Calculations with MACE-MPA-0 in MACE are used to identify which of 9 crystals that contain oxygen has a shear modulus of 107.52 GPa, within 3.00 GPa. The candidates are treated one at a time. The following table lists the formation energy of the candidates, taken from earlier calculations.

| candidate | structure | formation energy (eV/atom) |
|---|---|---|
| BaCaTi2O6 | Fm-3m | -3.210 |
| GdGa3O6 | R3 | -2.331 |
| Mg3ZnCd4O8 | P1 | -1.788 |
| Si3C2O10 | C2 | -2.129 |
| Hf4Zn3SnO12 | Im-3 | -2.726 |
| SiSn3O8 | P2/m | -1.975 |
| TiCd2SnO6 | R3 | -1.979 |
| NaLaTi2O6 | Fm-3m | -3.156 |
| Zn6Te5O | P31m | -0.606 |

Earlier results for crystals that contain oxygen show that those with a higher formation energy mostly have a lower shear modulus. This guides the choice of candidates. For Mg3ZnCd4O8, the first candidate, the calculated shear modulus is 29.97 GPa. With the value too low, BaCaTi2O6 is chosen next for its lower formation energy of -3.210 eV/atom. Its result is 106.23 GPa. This crystal is the one looked for, and no further candidates need to be examined.